Target: an effective hole mass of 0.499 mₑ, within 0.020 mₑ, from a pool of 10 crystals that contain gallium. Each run covers one candidate, using r2SCAN in VASP 6.6.1. For each candidate, the band gap from earlier calculations is as follows.

| candidate | structure | band gap (eV) |
|---|---|---|
| Ga5As4P | Imm2 | 1.2 |
| Sc5GaN6 | P-6m2 | 1.4 |
| Ga4Te2Se3S | Cm | 2.1 |
| GaInBP3 | Imm2 | 0.6 |
| NaGaS2 | I-42d | 3.3 |
| GaB2PN2 | I-4m2 | 1.2 |
| Al3GaO6 | R3 | 5.7 |
| Al3GaC3 | Pm | 1.5 |
| GaBP2 | R3m | 0.7 |
| GaBPN | P3m1 | 0.7 |

The choice is guided by earlier results for crystals that contain gallium: where the band gap is larger, the effective hole mass is mostly larger as well. First up is Al3GaO6: 1.791 mₑ. Too high. Moving to a smaller band gap, we try Sc5GaN6 (1.4 eV) and get 0.332 mₑ. A straight line through the last two results puts the target at a band gap of about 1.9 eV. Of the candidates left, Ga4Te2Se3S comes nearest with 2.1 eV, and it gives 0.502 mₑ. That matches the target of 0.499 mₑ, and the search among crystals stops here.